Locating the biaxial strain in the (010) plane that yields a desired volume per atom for W3MoSe8 (Imm2)

For W3MoSe8 (Imm2), we vary the biaxial strain in the (010) plane until the volume per atom matches 19.553 Å³ to within 0.060 Å³, calculated with PET-OMat-S+D3(BJ) in UPET. Only the settings -4.5, -3, -1.5 and 0 % are admissible for the calculations.

Starting from 0 %, the calculation gives 19.941 Å³. −1.5 % is chosen next because the value is too high and stretching a crystal usually gives it more volume. This run gives 19.518 Å³. No further adjustment is required, as this result meets the tolerance. Between the runs, the exact value of 19.553 Å³ corresponds to about −1.38 %.